At which pressure does the lattice parameter a of Al3Ni2Cu3 (P4mm) come to 3.06 Å, within 0.01 Å? This was determined from PBEsol calculations performed in the unnamed plane-wave code. Runs are available at 0, 5, 10 and 15 GPa and at no other settings.

At 15 GPa, the initial run gave a value of 2.96 Å. The value obtained so far was too low. Since pressure usually shortens the lattice parameters, the next run used 5 GPa, which gave 3.02 Å. From a linear estimate through the last two runs, the target should be reached at roughly −1.7 GPa. At 0 GPa, the closest accessible setting, the value was 3.06 Å. The result is within the tolerance, and no further runs were needed. In total the search took three runs.